## Adjustment of strain along [100] under uniaxial stress to reach the required transverse strain of RbKH4N2 (Pm)

For RbKH4N2 (Pm), the strain along [100] under uniaxial stress was sought at which the transverse strain equalled 0.408 % to within 0.040 %. All runs used LDA in GPAW. Runs were possible only at -1.5, -0.75, +0.75 and +1.5 %.

The starting point was +0.75 %. The result was −0.225 %. Because a crystal that is stretched in one direction usually shrinks across it, and because the value so far was too low, the search continued with −1.5 %. This run gave 0.435 %. This satisfied the target value, 0.408 %, within the tolerance. The search was stopped after two runs.